# Search among films with (101) faces for a target band gap

The question was which of 9 films with (101) faces came to a band gap of 4.176 eV, within 0.200 eV. Candidates were calculated one after the other with r2SCAN+rVV10 in the unnamed code. For each candidate the mean nearest-neighbour distance had been calculated before. The table gives these values.

\begin{tabular}{lrrr}
\hline
candidate & crystal structure & film & mean nearest-neighbour distance (Å) \\
\hline
Ba3Lu2O6(101) & I4/mmm & 8.4 Å & 2.2436 \\
HfGeO4(101) & I4\_1/a & 13.2 Å & 1.8156 \\
Nb2Ni(101) & I4/mcm & 11.4 Å & 2.5232 \\
NiRuSi4(101) & P4/mmm & 15.9 Å & 2.3034 \\
BeO(101) & P4\_2/mnm & 11.6 Å & 1.5705 \\
NiIrSn4(101) & P4/mmm & 10.9 Å & 2.6750 \\
CoSn2(101) & I4/mcm & 8.2 Å & 2.5799 \\
Ba3Sc2O6(101) & I4/mmm & 4.0 Å & 2.1648 \\
SrAlGaSe4(101) & P4/nbm & 4.8 Å & 2.4829 \\
\hline
\end{tabular}

Guide for the choice: in earlier results for films with (101) faces, those with a larger mean nearest-neighbour distance mostly had a smaller band gap. The first crystal calculated was SrAlGaSe4(101), with a result of 2.762 eV. The last result was below the target. Next was Ba3Lu2O6(101), chosen for its smaller mean nearest-neighbour distance of 2.2436 Å, and it gave 3.000 eV. Result too low. Moved to a smaller mean nearest-neighbour distance with HfGeO4(101) (1.8156 Å): 4.102 eV. That matched the target of 4.176 eV within the tolerance, and the search among crystals stopped here.